**Biaxial strain in the (001) plane required for a target in-plane stress in AlGa5P2N4 (Cm)**

This search finds the biaxial strain in the (001) plane for which AlGa5P2N4 (Cm) reaches an in-plane stress of -5.42 GPa, with a tolerance of 0.50 GPa. Runs use MS2 in VASP 6.6.1. The answer must come from runs at -2, -1, +1 and +2 %, since these are the only settings that can be computed.

The first run, at +2 %, gives 4.47 GPa. More stretching needs more tensile stress. As the value is too high, -1 % is the next setting to try. It gives -2.86 GPa. From a straight line through the last two points, the target lies near -2.0 %. At -2 %, the nearest setting, the result is -5.46 GPa. With this result inside the tolerance, the search ends. It took three runs.

For reference, the runs described above are tabulated below in chronological order.

```
strain (%),in-plane stress (GPa)
2,4.47
-1,-2.86
-2,-5.46
```